At what strain along [001] under uniaxial stress does the mean nearest-neighbour distance of LuSc2N3 (Immm) come to 2.2761 Å, within 0.0004 Å? This is settled by calculations with PBE in VASP. No settings other than 0, +0.8, +1.6 and +2.4 % were accessible to the calculations.

Starting at 0 %, the result is 2.2732 Å. The result is too low, and because stretching a crystal usually moves its atoms apart, the search moves to +0.8 %, where the value is 2.2762 Å. The search thus ends after two runs, the target of 2.2761 Å being met within the tolerance.